**Which of the crystals of space group R-3m that contain gallium has the desired transverse speed of sound?**

Which of 13 crystals of space group R-3m that contain gallium has a transverse speed of sound of 1.912 km/s, within 0.200 km/s? To find out, the transverse speed of sound is calculated for one candidate at a time with PET-MAD-S 1.6 in UPET 0.3.1. The mean nearest-neighbour distance of every candidate is already known from earlier calculations, as the following table shows.

```
candidate   mean nearest-neighbour distance (Å)
ScGaSb2                                    2.90
Sc3GaN4                                    2.20
Al4GaN5                                    2.03
CaGa2Sb2                                   2.71
Y4GaN5                                     2.37
GaAlN2                                     2.05
GaAs                                       2.45
Hf2GaC                                     2.43
HfZn3Ga3                                   2.77
ScAl2GaN4                                  2.08
ScGaP2                                     2.59
Na6ZnGa2                                   2.88
Sc2Ga2InN5                                 2.19
```

Among crystals of space group R-3m that contain gallium, a larger mean nearest-neighbour distance has mostly gone together with a lower transverse speed of sound in earlier results, and the search uses this to decide which candidate to try.

We start with Sc2Ga2InN5, for which the calculation gives 4.152 km/s. Since the value lies above the target, we turn to a crystal with a larger mean nearest-neighbour distance, namely ScGaP2 with 2.59 Å, and obtain 2.564 km/s. If the last two results are joined by a straight line, the target falls at a mean nearest-neighbour distance of about 2.75 Å. The nearest candidate still available is HfZn3Ga3, at 2.77 Å, with a result of 2.457 km/s. Being above the target, the result points toward a larger mean nearest-neighbour distance, so we calculate Na6ZnGa2 (2.88 Å) and find 1.896 km/s. This is within the tolerance around the target of 1.912 km/s, so the crystal sought has been found.